Search over biaxial strain in the (11-20) plane for the target strain normal to the plane of NaLiTaVO6 (R3)

This entry tracks a search for the biaxial strain in the (11-20) plane that brings the strain normal to the plane of NaLiTaVO6 (R3) to 1.494 %, within 0.200 %, using PET-OMAD-S+D3(BJ) calculations in UPET 0.3.1. Bear in mind that we can only look at -2.4, -1.2, +1.2 and +2.4 %, since those are the settings for which runs can be done here.

At +2.4 %, the starting point, the result is -1.663 %.
The value so far is too low. Since a crystal that is stretched in a plane usually gets thinner across it, the next setting to try is -1.2 %, which gives 1.027 %.
The direction was right, but the step fell short. The next run, at -2.4 %, gives 2.223 %.
The search ends without a match. Settings -2.4 % and -1.2 % sit next to each other and bracket the target of 1.494 %, yet both miss it by more than the tolerance. Of the two, -1.2 % comes closest at 1.027 %, and linear interpolation puts the target at roughly -1.7 %.